## LaHO (P4/nmm): setting the formation energy by means of the share of La replaced by Y

Which share of La replaced by Y brings the formation energy of LaHO (P4/nmm) to -2.1972 eV/atom, within 0.0050 eV/atom, was established by successive PBE calculations with GPAW 26.7.0. Calculations are available only at 0, 37.5, 50, 87.5 and 100 %, so the search is confined to these settings.

The first calculation, at 37.5 %, gives -2.2110 eV/atom. To learn how the value responds, a second run at 0 % follows the first, too low, result. It gives -2.1940 eV/atom. This lies within the tolerance, and the search ended there.